### Finding a wanted maximum zone-centre phonon frequency without LO shift among crystals of four elements

In this section I look among 11 crystals of four elements for one whose maximum zone-centre phonon frequency without LO shift is 581.23 cm⁻¹, to within 10.00 cm⁻¹. Each candidate was calculated in turn with MACE-MPA-0, using MACE 0.3.16.

The table below gives the mean nearest-neighbour distance for each candidate, as obtained in earlier calculations.

```
candidate,structure,mean nearest-neighbour distance (Å)
Sr2TiRuS6,I4/m,2.526
ZrHfMoN3,Imm2,2.043
NaLi6BiO6,R-3m,2.046
La3GeN3O2,Fmm2,2.155
La4CoPdO8,C2/m,2.149
ZrTi2NbN4,P4mm,2.112
Hf2TiTaSi4,Pmm2,2.649
SrAl2SnO6,R32,1.987
InTl2CuCl6,P-3m1,2.703
CaCuSO,Pmmm,2.270
Ta5NbFe2S12,P321,2.371
```

In earlier results for crystals of four elements, the mean nearest-neighbour distance and the maximum zone-centre phonon frequency without LO shift have mostly moved in opposite directions, a larger mean nearest-neighbour distance going with a lower maximum zone-centre phonon frequency without LO shift. I follow this trend in picking the next candidate.

I began with Ta5NbFe2S12, for which the maximum zone-centre phonon frequency without LO shift comes out as 378.82 cm⁻¹.

Since the value falls short of the target, the next candidate should have a smaller mean nearest-neighbour distance. I chose NaLi6BiO6 (2.046 Å) and obtained 584.40 cm⁻¹.

This crystal is the one sought, and two runs were enough to find it.